This page tracks a search among 14 crystals of three elements. The goal is a shear modulus of 91.7 GPa, give or take 3.0 GPa. Candidates are calculated one by one with MACE-MPA-0 in MACE.

The table below shows the volume per atom for each candidate. These values come from earlier calculations.

```
candidate              volume per atom (Å³)
Hf3WO8 (Cmmm)                          12.7
Ga8PN7 (Fm-3m)                         10.7
Mg2PCl (P-6m2)                         22.8
BaTiO3 (R3m)                           13.5
PdGeAs (half-Heusler)                  18.9
ZrV3N4 (Pm-3m)                          9.7
ZnPtO2 (R-3m)                          11.9
IrRuO4 (Cmmm)                          11.0
CoIrRu2 (P-6m2)                        13.4
Ca3SiO (Pm-3m)                         21.7
Al3CuAg (P3m1)                         16.6
Pt6PbSb (P4/mmm)                       17.4
LiMg2Ga (Heusler)                      18.5
Co2NiRh (P3m1)                         12.0
```

Among crystals of three elements, a larger volume per atom mostly goes with a lower shear modulus. This comes from earlier results. It helps us pick the next candidate.

We start with Pt6PbSb. The result is 24.7 GPa. The result is below the target. The next candidate should have a smaller volume per atom. We take IrRuO4, whose volume per atom is 11.0 Å³, and get 83.5 GPa. Drawing a straight line through the last two results gives a volume per atom of about 10.1 Å³. We pick ZrV3N4, whose volume per atom of 9.7 Å³ is closest. It gives 90.3 GPa. This crystal meets the target of 91.7 GPa within the tolerance. We stop here, after three runs.